This entry records a search among 10 crystals that contain boron for one with a band gap of 1.13 eV, to within 0.10 eV. Candidates are calculated one after another using PBE in CP2K. The mean nearest-neighbour distance of each candidate is known from earlier calculations and is listed below.

```
candidate        mean nearest-neighbour distance (Å)
GaBSbN3 (P3m1)                                 1.824
ScBN2 (R3m)                                    1.710
CaNiBN (P4/nmm)                                1.846
BN (rock salt)                                 1.755
AlB3P2N2 (R3m)                                 1.807
Ga2BAs3 (I-4m2)                                2.328
YRe2SiB (Cmcm)                                 2.270
InBSbP (R3m)                                   2.213
SnPbB2O6 (R-3)                                 1.583
ScB2N3 (P3m1)                                  1.644
```

The choice is guided by a trend seen in earlier results for crystals that contain boron: where the mean nearest-neighbour distance is larger, the band gap is mostly smaller.

First, Ga2BAs3 was calculated, giving 0.43 eV.

The value lies below the target. The next calculation was for YRe2SiB, which has a smaller mean nearest-neighbour distance (2.270 Å), and the result was 0.00 eV.

The result for YRe2SiB moved away from the target, contrary to the rule of thumb. The mean nearest-neighbour distance is evidently not the sole factor. The search continues. As the value is too low, the search moved to a smaller mean nearest-neighbour distance, choosing CaNiBN (1.846 Å). The calculation gave 0.00 eV.

Too low. Following the rule of thumb, SnPbB2O6 was chosen next for its smaller mean nearest-neighbour distance of 1.583 Å, and it gave 2.96 eV.

A linear estimate from the last two results placed the target at a mean nearest-neighbour distance of about 1.746 Å. The nearest candidate left was BN (1.755 Å), which gave 1.12 eV.

This identifies the crystal in question, and no further candidates were examined.